The task is to find which of 14 crystals of four elements has a minimum direct gap of 1.68 eV, within 0.10 eV. The minimum direct gap is calculated for one candidate at a time, with PBE in ABINIT. For reference, the table lists the formation energy of each candidate, taken from earlier calculations.

```
candidate   structure  formation energy (eV/atom)
KAgPdBr4         Pmmm                     −0.7703
BaTiAl2O6       I-42m                     −2.6597
Al3GaB2P6          Cm                     −0.3414
SrCaTi2O6        Amm2                     −3.1250
NaAsSeS           R3m                     −0.5191
SrTiAl2O6       I-42m                     −2.7771
ScGaInAs3        P3m1                     −0.4470
Na4PdPtF12       R-3m                     −1.9703
Zr2HfTiO8       I-42m                     −3.2903
BaZr2PbO6        Amm2                     −2.8504
Y3Sc4AlN8          Pm                     −1.6501
AlGa3In4N8         Pm                     −0.2262
Ba2Ti2N3F3      P-4m2                     −2.2213
AlInCu2O4        P2/m                     −1.4906
```

For crystals of four elements, earlier results indicate that the formation energy and the minimum direct gap mostly move in opposite directions, with a higher formation energy going with a smaller minimum direct gap. We let this guide the search.

The first candidate is Zr2HfTiO8, whose minimum direct gap comes out at 3.60 eV.

The value is too high. A higher formation energy should help, so we take AlInCu2O4, whose formation energy is −1.4906 eV/atom, and obtain 0.98 eV.

The linear estimate from the last two results is a formation energy of roughly −1.9714 eV/atom. Among those left, Na4PdPtF12, at −1.9703 eV/atom, is nearest, and its calculation gives 1.62 eV.

The search is thus finished after three runs, since this crystal is the one we set out to find.